Adjusting strain along [0001] under uniaxial stress to reach a chosen electronic permittivity in LiIO3 (P6_3)

This workflow looks for the strain along [0001] under uniaxial stress that brings the electronic permittivity of LiIO3 (P6_3) to 3.950, allowing a deviation of 0.006, and answers the question with PBEsol calculations in VASP. No runs can be made between the listed settings, which are 0, +1, +2 and +3 %.

The initial run is made at 0 % and returns 4.080. With the starting setting at the edge of what is available and its result above the target, the search can only proceed in one direction. It moves to +2 %, where the calculation returns 3.995.

The linear estimate from the last two runs is about +3.1 %. Taking the nearest available setting, +3 %, the calculation gives 3.953. The result is within the tolerance, so the workflow accepts it and stops the search.

Taken together, the runs described in this section are summarised below in the order in which they were made.

<table>
<tr><th>strain (%)</th><th>electronic relative permittivity</th></tr>
<tr><td>0</td><td>4.080</td></tr>
<tr><td>2</td><td>3.995</td></tr>
<tr><td>3</td><td>3.953</td></tr>
</table>